For CuAgO (Cmcm), an effective hole mass of 0.959 mₑ is wanted, with a tolerance of 0.005 mₑ. The biaxial strain in the (100) plane is changed from run to run, and the effective hole mass is calculated each time with PBEsol in VASP 6.6.1. For this question, the settings at which runs can be carried out are -3, -1.5, 0, +1.5 and +3 %, and no others.

At 0 %, the first run gives 0.893 mₑ.

So far the value is too low. One run is not enough to show which way to go, so the calculation is repeated at -3 %, giving 0.959 mₑ. The required accuracy has been reached, and the search is finished with two runs.